Finding the share of Zn replaced by Mg at which ZnTe (zinc blende) reaches a target transverse speed of sound

The transverse speed of sound of ZnTe (zinc blende) is to be brought to 1.800 km/s, within 0.010 km/s, by choosing the share of Zn replaced by Mg. The calculations use Quantum ESPRESSO with PBEsol. Calculations can be done at 0, 25, 50, 75 and 100 % and at no other setting.

Starting at 25 %, the result is 1.936 km/s. With the value too high and the direction unknown after one run, the next run is at 0 %. It yields 2.053 km/s. The last two runs, joined by a straight line, point to about 54 %. At 50 %, the nearest setting available, the result is 1.852 km/s. Since the last step fell short, the next run goes further, to 100 %, and gives 1.756 km/s. A linear estimate from the last two runs puts the target at about 77 %. The nearest available setting, 75 %, gives 1.798 km/s. The result lies close enough to 1.800 km/s, so the search stops after five runs.